The question: at which strain along [100] under uniaxial stress does the mean nearest-neighbour distance of Si14GeSn (P-42m) reach 2.370 Å, within 0.001 Å? We answer it with PET-MAD-S 1.6 calculations in UPET. Only -4.5, -3, -1.5 and 0 % can be used as settings.

At 0 %, the first run gives 2.381 Å. We try -3 % next, because the value is too high and stretching a crystal usually moves its atoms apart. The run gives 2.373 Å. The last two runs define a straight line. It meets the target at roughly -4.1 %. At -4.5 %, the nearest setting, we get 2.369 Å. This meets the target of 2.370 Å. The search took three runs.